## Finding the share of Ti replaced by Zr that gives Sc4Ti3O12 (R-3) a target formation energy

Using PBE in VASP, we looked for the share of Ti replaced by Zr at which the formation energy of Sc4Ti3O12 (R-3) equals −3.35 eV/atom to within 0.01 eV/atom. Only the settings 0, 33.3, 66.7 and 100 % are available for runs, so the search is limited to these.

At 33.3 %, the first calculation yields −3.32 eV/atom. The value is too high, and one run cannot show which direction helps, so we add a run at 0 %, giving −3.25 eV/atom. The value changed in the wrong direction, so we go to the other side, to 100 %, and get −3.43 eV/atom. Drawing a straight line through the last two results puts the target near 56 %, so we run at 66.7 %, the closest setting available, and get −3.35 eV/atom. With that, the result sits within the tolerance of the target, and the search closes after four runs.